Calculations with CHGNet 0.3.0 in the chgnet package are used to determine the pressure at which Ti2NbVO8 (C2/m) reaches a lattice parameter c of 4.702 Å, allowing a deviation of 0.003 Å. Calculations are available only at 0, 1.5, 3 and 6 GPa, so the answer can be given only in terms of these settings.

The first setting tried is 0 GPa, which gives 4.708 Å.

The value obtained so far is too high, and since pressure usually shortens the lattice parameters, the next run was placed at 1.5 GPa, which gave 4.693 Å.

The search ends without a setting that meets the tolerance. The target of 4.702 Å lies between the results at the neighbouring settings 0 GPa and 1.5 GPa, yet neither comes close enough, the nearer being 0 GPa with 4.708 Å. A straight line between the two results would reach the target at about 0.6 GPa.